At what pressure does AuHg2Bi (F-43m) reach a lattice parameter a of 7.227 Å, within 0.010 Å? Calculations with PBE in VASP 6.6.1 can answer that, as follows. The set of settings is fixed at 0, 1.5, 3 and 6 GPa, and runs outside that set are not possible.

Starting at 0 GPa, the calculation gives 7.337 Å. So far the result is too high, and because pressure usually shortens the lattice parameters, the search moves to 1.5 GPa. That run gives 7.275 Å. A linear estimate based on the last two runs suggests 2.7 GPa. The closest setting is 3 GPa, and the calculation there gives 7.222 Å. That falls within the tolerance around the target, which ends the search.